Using SIESTA 5.4.2 with revPBE, a series of runs is made to locate the pressure at which the Fermi velocity of MgGeBiP (R3m) matches 7.84 ×10⁵ m/s to within 0.10 ×10⁵ m/s. The available runs are restricted to 0, 2, 4 and 8 GPa.

Starting at 0 GPa yields 7.14 ×10⁵ m/s. The first run was made at one end of the range of settings, and its value came out too low. Only settings on one side of it therefore remain, so 2 GPa was run next, giving 7.90 ×10⁵ m/s. This falls within tolerance, so the search is complete after two runs.